Searching crystals of three elements for a wanted band gap

There are 12 crystals of three elements to choose from. We look for one with a band gap of 1.8 eV, within 0.1 eV. The band gap is calculated with WC in SIESTA 5.4.2, one candidate at a time.

We start from known values. The table shows the mean nearest-neighbour distance of each candidate, taken from earlier calculations.

| candidate | mean nearest-neighbour distance (Å) |
|---|---|
| CaGeN2 (I-42d) | 2.0200 |
| ZnHgS2 (P6_3mc) | 2.3951 |
| NiPdB (Pmn2_1) | 2.0059 |
| BaCu2O2 (I4_1/amd) | 1.9898 |
| SrCd2S3 (Cmmm) | 2.6240 |
| Li2AgPb (F-43m) | 2.8841 |
| ZnWO4 (P2/c) | 1.8830 |
| AlCuSn (Ima2) | 2.6483 |
| CuInS2 (R3m) | 2.3420 |
| Zr3Si3N8 (Pm) | 1.8307 |
| Ga3InO6 (Cm) | 1.9004 |
| Li2P2C (I4/mmm) | 2.0434 |

Earlier results for crystals of three elements show a trend. Those with a larger mean nearest-neighbour distance mostly have a smaller band gap. We use this to choose the next candidate.

The first candidate is Li2P2C. Its band gap comes out as 0.9 eV. We are below the target. Next is Zr3Si3N8, with a smaller mean nearest-neighbour distance of 1.8307 Å. Its result is 1.8 eV. The value agrees with 1.8 eV within the tolerance. So this crystal is the one we wanted.